This page tracks a search for the strain along [001] under uniaxial stress that brings the minimum direct gap of YScAlN3 (Imm2) to 1.39 eV within 0.01 eV, with each run done in GPAW at the r2SCAN level. Because runs can only be done at 0, +1.2, +2.4 and +3.6 %, the question has to be settled at one of these settings.

The search begins at 0 %, where the value is 1.56 eV.

The first run used the setting at the very end of the range, and its result came out too high. That leaves only the settings on one side of it, so the next run used +2.4 %, which gave 1.45 eV.

Fitting a straight line through the two most recent results gives about +3.7 %, and the nearest setting, +3.6 %, yields 1.39 eV.

This lies within the tolerance of the target, so the search ends here, after three runs.